This search runs through 12 crystals that contain indium one at a time, calculating the refractive index with PBEsol in the unnamed code, until one gives 1.549 within 0.050. Known values of the band gap, from previous calculations, for all candidates:

| candidate | band gap (eV) |
|---|---|
| Sc3GaInN5 (R3m) | 1.1 |
| GaInO3 (P6_3/mmc) | 1.5 |
| InF3 (R-3c) | 4.2 |
| In2TeS4 (I4/m) | 1.4 |
| Sc3InN4 (R-3m) | 0.6 |
| KInS2 (I4/mcm) | 2.2 |
| Sc4InN5 (C2/m) | 0.7 |
| ScZn2Al2InO8 (C2/m) | 2.7 |
| Al2Ga2InN5 (Imm2) | 1.5 |
| LiInS2 (Pna2_1) | 2.2 |
| RbInS2 (I4/mcm) | 2.2 |
| Al5InAs6 (P31m) | 1.5 |

The choice of the next candidate follows a trend from earlier results for crystals that contain indium: where the band gap is larger, the refractive index is mostly lower.

For LiInS2, the first candidate, the refractive index is 2.256. Too high. A crystal with a larger band gap is chosen, InF3 (4.2 eV), and gives 1.535. With this result inside the tolerance, the crystal is identified and the search is complete after two runs.